The bulk modulus across crystals of space group C222 that contain silicon and the choice of a candidate

In this protocol the bulk modulus of 9 crystals of space group C222 that contain silicon is calculated one crystal after the other with PBEsol in VASP 6.6.1 until one of them reaches 217 GPa within 2 GPa. For each candidate, the formation energy is already known from previous calculations, as the table shows.

```
candidate  formation energy (eV/atom)
WMo2Si6                        −0.513
W2MoSi6                        −0.448
Ta2MoSi6                       −0.563
NbMo2Si6                       −0.599
NbW2Si6                        −0.484
HfSi2GeO8                      −2.598
NbV2Si6                        −0.593
Cr2WSi6                        −0.422
WSi2O6                         −2.317
```

The choice of candidate follows a trend seen in earlier results for crystals of space group C222 that contain silicon: where the formation energy is higher, the bulk modulus is mostly higher as well. As the first candidate we take HfSi2GeO8. Its bulk modulus comes out at 210 GPa. Because the last result is too low, we move to WSi2O6, whose formation energy of −2.317 eV/atom is higher. The calculation yields 78 GPa. The result for WSi2O6 moved away from the target, contrary to the rule of thumb, so the formation energy is evidently not the only factor. The search continues nonetheless. Since the result lies below the target, we turn to a crystal with a higher formation energy, namely Cr2WSi6 at −0.422 eV/atom. It gives 217 GPa. With this value inside the tolerance, the crystal sought has been found, and the search ends after three runs.